Which of 13 crystals that contain tin has a band gap of 0.72 eV, within 0.10 eV? The band gap is calculated with r2SCAN in GPAW 26.7.0, one candidate at a time.

Each candidate has a formation energy from earlier calculations. These are listed below.

\begin{tabular}{lrr}
\hline
candidate & structure & formation energy (eV/atom) \\
\hline
BeCdSn2As4 & I-42m & -0.2226 \\
Nb6GaSn & Pm-3 & -0.2179 \\
Sc2Sn2O7 & Fd-3m & -2.6656 \\
CuAuSn2 & P3m1 & -0.0820 \\
CuAg3Sn2 & Immm & 0.1062 \\
Ag3Sn & P6\_3/mmc & 0.0259 \\
Si5Sn3 & P-43m & 0.1398 \\
Be2GeSnP4 & I-4 & -0.3133 \\
CdAg2SnTe2Se2 & Aem2 & -0.2627 \\
K2SnPbF6 & P4/mmm & -2.5362 \\
AuPdSn8 & P2/c & -0.0599 \\
Sr2ZrSnO6 & P4/mcc & -3.0490 \\
Si2Ge3Sn & Cc & 0.0454 \\
\hline
\end{tabular}

For crystals that contain tin, earlier results link a higher formation energy to a smaller band gap in most cases. Candidates are chosen with this in mind.

The first candidate is Be2GeSnP4. Its band gap comes out as 1.19 eV.

Since the value is above the target, the search moves to a higher formation energy. Si2Ge3Sn, at 0.0454 eV/atom, yields 0.65 eV.

This crystal is the one sought, and the search stops after two runs.